We search 16 films that contain bromine for an ionisation energy of 7.21 eV, within 0.09 eV, using PBEsol calculations in VASP 6.6.1, one candidate after another.

The table below lists the band gap of every candidate, taken from earlier calculations.

```
candidate           crystal structure                    film  band gap (eV)
TlSbPBr(11-20)                    R3m                   4.0 Å           1.09
Zn6As3BrCl2(10-10)               P31m                  12.3 Å           0.63
K2HBrO(100)                    P2_1/m                   6.3 Å           3.33
Na5Br2Cl3(100)                   C2/m                   9.1 Å           4.38
CaCdAsBr(11-20)                 P-6m2                   7.2 Å           1.62
CsBr(001)                   rock salt                   3.6 Å           4.21
LiBr(10-10)                  wurtzite                   3.6 Å           5.34
LiSbBr2F2(100)                 Pmn2_1                   7.8 Å           3.10
Na3LiAgBr2Cl3(100)               Imm2                   6.0 Å           1.35
Na2BrCl(110)                   P4/mmm                  14.4 Å           4.56
Zr3Si3Br2N6F4(010)                  –  7 Å, Br at the surface           2.76
GaAgAsBr(010)                      Cc                   4.2 Å           2.15
GaAgBrN(11-20)                    R3m                   6.6 Å           0.89
LiAg2BrCl2(11-20)                P3m1                   3.8 Å           2.60
PbBr2(100)                     rutile                  14.1 Å           2.71
Sc2BiBrO4(101)                 P4/mmm                   3.6 Å           2.39
```

In earlier results for films that contain bromine, crystals with a larger band gap mostly show a higher ionisation energy. That is the rule used here to select candidates. The search begins with Na3LiAgBr2Cl3(100), whose ionisation energy is 4.93 eV. The result is too low, so the search moves to a larger band gap. For LiBr(10-10), with 5.34 eV, the value is 7.22 eV. The search among the candidates therefore ends with this crystal, whose result lies within the tolerance.